The aim of this search is to find which of 10 crystals that contain gallium has an effective electron mass of 0.301 mₑ, within 0.020 mₑ. The effective electron mass is calculated with PBE in Quantum ESPRESSO for one candidate at a time. Earlier calculations give the band gap for each candidate, as shown in the following table.

```
candidate  structure  band gap (eV)
AlGaIn2O6         Pm          1.639
Y5GaN6            Cm          1.026
MgScGaO4         R3m          3.140
Al3GaS6           R3          1.861
Al2Ga3As5      I-4m2          0.728
GaB3P4         P-43m          0.402
LuGaO3        I4/mcm          3.659
LaYGa2O6      P4/mmm          3.025
Al7GaN8         P3m1          3.366
AlGa4As4P         Cm          0.719
```

Earlier results for crystals that contain gallium indicate that a larger band gap mostly goes together with a larger effective electron mass. The choice of candidates was based on this. Starting with LaYGa2O6, the calculated effective electron mass is 0.561 mₑ. The value exceeds the target, and the search therefore moves to a smaller band gap. For Y5GaN6, with a band gap of 1.026 eV, the result is 0.288 mₑ. Since this lies within the tolerance, the crystal in question is the one sought, and the search stops after two runs.